TiTaN2 (P-3m1): thickness of a film with (10-10) faces needed for a given mean nearest-neighbour distance

TiTaN2 (P-3m1), mean nearest-neighbour distance. Want 2.11 Å, within 0.01 Å. Will scan thickness of a film with (10-10) faces. PBE calculations in the unnamed code. The available settings are 5.1, 7.6, 10.2 and 12.7 Å. Nothing in between can be run.

At 12.7 Å the value is 2.14 Å. Too high at the first run, which sat at the edge of the settings. So we can only go one way. The next run uses 7.6 Å. Result: 2.11 Å. Close enough to 2.11 Å. Search done after two runs.